This section follows a search for the biaxial strain in the (0001) plane that brings the Fermi velocity of Ti2CN (R-3m) to 5.678 ×10⁵ m/s, with a tolerance of 0.010 ×10⁵ m/s, based on WC runs in FLEUR MaX-R8.1. Before these calculations, all structures were relaxed with r2SCAN. Runs are available at 0, +1, +2 and +3 % and at no other settings, which means the setting in question can only be one of these.

Starting at 0 %, the calculation gives 5.930 ×10⁵ m/s. With the first run placed at an extreme setting and its result too high, the remaining choices all lay on one side of it. The search therefore continued with +2 %, and the result there was 5.767 ×10⁵ m/s. From a straight line through the last two runs, the target should be reached at about +3.1 %. The next run is therefore made at +3 %, the nearest setting available, and gives 5.677 ×10⁵ m/s. The result is within the tolerance of the target, which concludes the search.